On the choice of number of layers that gives MoS2 (P6_3/mmc) a desired ionisation energy

For MoS2 (P6_3/mmc), the aim is to find the number of layers at which the ionisation energy comes to 5.467 eV within 0.020 eV. Calculations with LDA, carried out in VASP, settle the matter. Only the settings 1, 2, 3 and 4 layers are open to calculation, which means that the value in question has to be located within this fixed set.

The first run, at 3 layers, gives 5.500 eV.
The value so far lies above the target, but one run alone does not reveal the direction in which to move, so a second is made at 1 layer, giving 6.153 eV.
The last step went the wrong way, so the next run is made on the other side, at 4 layers. It gives 5.460 eV.
This lies within the tolerance, and the search ends here.

The runs described above are collected in the following table in the order in which they were carried out.

```
layers  ionisation energy (eV)
3                        5.500
1                        6.153
4                        5.460
```